# Lattice parameter a of PdPtSiGe (Pm) versus pressure: search for a target value

Target: a lattice parameter a of 5.5346 Å for PdPtSiGe (Pm), within 0.0040 Å. The pressure is varied, and each run is calculated with PET-OMAD-S in UPET. Only the settings 0, 2.5, 5, 7.5 and 10 GPa are accessible to the calculations.

The run at 7.5 GPa comes first and gives 5.5574 Å. The current value is too high, and pressure usually shortens the lattice parameters. The search therefore moves to 10 GPa, which yields 5.5372 Å. The result is within tolerance, which ends the search after two runs.